## Finding a crystal with a chosen shear modulus among crystals that contain carbon

Our goal is a crystal with a shear modulus of 106.3 GPa, within 6.0 GPa, chosen from 14 crystals that contain carbon. The calculations use PET-OMAD-S in UPET, and we run them for one candidate at a time. Earlier calculations give us the formation energy of every candidate. These values are collected in the following table.

```
candidate,formation energy (eV/atom)
HfTaNb2C4 (I-4m2),-0.764
HfGeSnC (P3m1),0.398
TiNbAlC (P-6m2),-0.689
TaNb4CN4 (P-6m2),-1.156
MoSiC2 (P6_3mc),0.273
SnPb2C (P3m1),0.800
Ti3SiC2 (P6_3/mmc),-0.930
Hf3BC2 (I4/mmm),-0.788
HfTi3CN (Amm2),-1.074
HfNb2C3 (C2/m),-0.787
Ge2SnPb2C (I-4m2),0.703
Ti5V2C2N5 (R3m),-1.499
TaC (P6_3/mmc),-0.468
Si2Ge3C (Cm),0.359
```

When we choose among the candidates, a pattern from earlier results helps. In crystals that contain carbon, those with a higher formation energy mostly have a lower shear modulus. The first candidate is HfTaNb2C4. Its shear modulus comes out as 152.3 GPa. To bring the value down, a crystal with a higher formation energy is needed. TaC, with a formation energy of -0.468 eV/atom, gives 83.0 GPa. The last two results define a straight line, and that line meets the target at a formation energy of about -0.568 eV/atom. Of the remaining candidates, TiNbAlC, with -0.689 eV/atom, is the best match. It gives 105.2 GPa. We can stop here: this crystal meets the target of 106.3 GPa.